We want the mean nearest-neighbour distance of Ge (P6_3/mmc) to be 2.445 Å, within 0.003 Å. The question is which biaxial strain in the (0001) plane gives this. Calculations with PBE in CP2K 2026.2 answer it. Only the following settings can be computed: -3, -2, -1 and 0 %.

Start with 0 %. The calculation returns 2.496 Å. The value so far is too high. We know that stretching a crystal usually moves its atoms apart. So the next setting is −2 %, on the side this points to. It gives 2.461 Å. A straight line through the last two runs reaches the target at about −2.9 %. The nearest setting available is −3 %. It gives 2.444 Å. This is within the tolerance, so the search ends.